To find the share of O replaced by S that brings the density of BaO (NiAs type) to 4.314 g/cm³ within 0.060 g/cm³, a series of HSE06 calculations was run in VASP 6.6.1. Calculations are, however, available only at 0, 25, 50, 87.5 and 100 %, so the answer must be drawn from these settings alone.

We begin at 50 %, which gives 4.922 g/cm³.

The result lies above the target, but one run cannot indicate the direction to move. A second run at 25 % gives 5.491 g/cm³.

A linear estimate from the last two points places the target near 77 %, so the next run is at 87.5 %, the closest setting available. It gives 4.507 g/cm³.

On a linear estimate, the target should be met at approximately 100 %. The closest setting on offer is 100 %, and there the result is 4.352 g/cm³.

With the target met to within the tolerance, nothing further is required.